We search 9 crystals of three elements for a minimum direct gap of 0.4 eV, with a tolerance of 0.1 eV, calculating one candidate at a time with PBEsol+SOC in GPAW. Structural relaxation was done beforehand, with PBEsol. Each candidate is listed below together with its mean atomic mass, which is known in advance.

| candidate | structure | mean atomic mass (u) |
|---|---|---|
| Rb2PdF6 | Fm-3m | 43 |
| ZnCd3Se4 | Pm | 90 |
| KSnAs | P6_3mc | 78 |
| Al2InP3 | Imm2 | 44 |
| Al4As3P | P-43m | 45 |
| Si3SnC4 | P-43m | 31 |
| LaLuO3 | P3m1 | 72 |
| Al2GaP3 | Imm2 | 36 |
| Rb2PdC2 | P-3m1 | 60 |

Previous work on crystals of three elements shows that a higher mean atomic mass mostly comes with a smaller minimum direct gap, which gives us a sensible order in which to try the candidates.

The first candidate is Rb2PdC2, whose minimum direct gap comes out at 1.4 eV.

Too high. A higher mean atomic mass should help, so KSnAs is next, with a mean atomic mass of 78 u. It gives 0.4 eV.

That is within the tolerance, so the search ends here after two runs.